Goal: a density of 3.966 g/cm³, to within 0.060 g/cm³. The candidates are 9 crystals of space group R32. Rigid-ion Morse calculations in LAMMPS are run for one at a time. The mean atomic mass of each candidate is already known:

```
candidate,mean atomic mass (u)
Ca6Ti2ZnCoO12,29.7
SrGeO3,41.6
CaAl2SnO6,30.9
AlFeO3,26.2
MgSnO3,38.2
BaSc2TiO6,37.1
BaZrAl2O6,37.9
ScAlO3,24.0
SrSc2TiO6,32.1
```

We can use a trend here. Earlier results for crystals of space group R32 show that the density is mostly higher where the mean atomic mass is higher. This points to the next candidate.

1. The search begins with BaZrAl2O6. It gives 5.753 g/cm³.
2. Too high. We move to a lower mean atomic mass and pick ScAlO3 (24.0 u). The result is 3.944 g/cm³.

Close enough. This is the crystal with a result near 3.966 g/cm³, and no more candidates are needed.